At which biaxial strain in the (0001) plane does the band gap of Ag2PbAsI (P3m1) reach 0.345 eV, within 0.005 eV? This is determined by calculations with AM05 in Elk. Prior to these calculations, all structures were relaxed with PBEsol. No settings other than -1.5, -0.75, 0, +0.75 and +1.5 % were considered in the calculations.

The value obtained in the first run, at 0 %, is 0.385 eV. The result lies above the target. To find the direction, a second run is performed at −1.5 %, which yields 0.460 eV. By a linear estimate from the last two runs, the target lies at about +0.80 %. The run is made at the nearest available setting, +0.75 %, and gives 0.355 eV. The last step went the right way but not far enough, so +1.5 %, further on, is taken next. It gives 0.330 eV. No setting met the tolerance. The target 0.345 eV lies between the results for the neighbouring settings +0.75 % and +1.5 %, but neither result falls within the tolerance. The closest result, 0.355 eV, was obtained with +0.75 %. A linear interpolation between the two results reaches the target at about +1.05 %.